Selection of a crystal from crystals of three elements by its transverse speed of sound

A transverse speed of sound of 5.46 km/s, with a tolerance of 0.08 km/s, is to be found among 14 crystals of three elements. Each candidate is calculated separately with LDA in CP2K.

For each candidate, the mean atomic mass is already available:

```
candidate	structure	mean atomic mass (u)
GaAlAs2	R3m	62
B4Sb3As	P-43m	60
Ca2AlSb	Amm2	57
Si6SnC	R3m	37
GaB2P3	Imm2	31
Al7AsP6	R3m	32
AlIn2As3	P3m1	80
CaHgO2	R-3m	68
AlGa4Sb5	Imm2	91
CaMgSi	half-Heusler	31
AlInP2	P3m1	51
Cr3GaN	Pm-3m	48
Ga3InSb4	P-43m	101
Al4Sb3As	P3m1	69
```

Among crystals of three elements, transverse speed of sound mostly falls as mean atomic mass rises according to earlier results. This trend was used to pick the next candidate.

For Al7AsP6, taken as the first candidate, 4.29 km/s is obtained. As the result is below the target, GaB2P3 was chosen next for its lower mean atomic mass (31 u). This gives 5.44 km/s. This crystal is thus the one that was sought, found after two runs.